### Finding a crystal with a set elastic constant C33 among crystals of space group P3m1 that contain selenium

We searched 11 crystals of space group P3m1 that contain selenium for an elastic constant C33 of 57.1 GPa within 3.0 GPa, running MACE-MPA-0 in MACE 0.3.16 on one candidate at a time. Values of volume per atom for all candidates were already available from earlier calculations:

```
candidate	volume per atom (Å³)
Zn6TeSe4S	24.1
MgPbSeS	31.5
Zn3TeSeS	24.5
BeCd5Se3S3	26.0
Sr3SnSe	39.7
Mg8Hg4Te7Se4S	32.4
Mg2HgSeS2	25.8
Mn3CdSe4	27.5
Sr3SiSe	35.3
Cd3TeSeS	31.0
Sr3GeSe	36.0
```

Earlier results for crystals of space group P3m1 that contain selenium showed that those with a larger volume per atom mostly had a lower elastic constant C33, and this guided the choice.

The first candidate was BeCd5Se3S3, with an elastic constant C33 of 93.9 GPa. The result was above the target, so MgPbSeS came next, at a larger volume per atom of 31.5 Å³. It gave 65.5 GPa. A linear estimate from the last two results gave a volume per atom of about 33.1 Å³. The closest remaining candidate was Mg8Hg4Te7Se4S (32.4 Å³), which gave 59.2 GPa. This was the crystal the search had been looking for, found after three runs.